The target is a bulk modulus of 246.03 GPa, with a tolerance of 5.00 GPa, and the candidates are 8 crystals of the NiAs type that contain nitrogen. Their bulk modulus is calculated one by one with PET-OMAD-S in UPET. For each candidate, the mean nearest-neighbour distance is already known from earlier calculations. These values are listed below.

| candidate | mean nearest-neighbour distance (Å) |
|---|---|
| ZrN | 2.2736 |
| WN | 2.1713 |
| HfN | 2.2482 |
| InN | 2.3515 |
| VN | 2.0464 |
| ScN | 2.2603 |
| GaN | 2.1288 |
| TaN | 2.2218 |

For crystals of the NiAs type that contain nitrogen, it is known from earlier results that the mean nearest-neighbour distance and the bulk modulus mostly move in opposite directions: those with a larger mean nearest-neighbour distance tend to have a lower bulk modulus. This served as a guide in choosing.

The first candidate is WN, and its bulk modulus comes out as 377.48 GPa.

As this is above the target, the next candidate is InN, whose mean nearest-neighbour distance of 2.3515 Å is larger. Its calculation yields 161.94 GPa.

A straight line through the last two results puts the target at a mean nearest-neighbour distance of about 2.2812 Å. Of the remaining candidates, ZrN comes nearest, with 2.2736 Å, and it gives 223.67 GPa.

A linear estimate from the two most recent results places the target near a mean nearest-neighbour distance of 2.2454 Å. Among the crystals left, HfN, with 2.2482 Å, is closest and yields 248.31 GPa.

The result agrees with the target of 246.03 GPa within the tolerance, and the search among the crystals ends here.